Candidates: 8 crystals that contain scandium. The band gap of each is calculated in turn with r2SCAN in GPAW until one reaches 0.26 eV within 0.04 eV. Volume per atom for each candidate, from earlier calculations:

\begin{tabular}{lrr}
\hline
candidate & structure & volume per atom (Å³) \\
\hline
ScGa2Ru & Heusler & 15.272 \\
ScAlGaN3 & P3m1 & 9.724 \\
YScInN3 & I4mm & 12.951 \\
ScAl3C3 & P6\_3/mmc & 11.622 \\
ScCd2Ru & Heusler & 18.178 \\
Sc2CdSnO6 & P-6m2 & 13.181 \\
Na2ScCuF6 & Fm-3m & 14.147 \\
ScNbSi & Fmmm & 17.636 \\
\hline
\end{tabular}

Earlier results for crystals that contain scandium show that a larger volume per atom mostly goes with a smaller band gap. This guides the choice among crystals that contain scandium.

Starting with YScInN3, the calculated band gap is 1.08 eV. The last value is too high. Moving to a larger volume per atom, the next candidate is ScNbSi, with 17.636 Å³. It gives 0.00 eV. Since the value falls short of the target, ScGa2Ru is chosen next for its smaller volume per atom of 15.272 Å³. Result: 0.00 eV. The last value is too low. Moving to a smaller volume per atom, the next candidate is Na2ScCuF6, with 14.147 Å³. It gives 0.27 eV. This crystal is the one sought. The search is complete.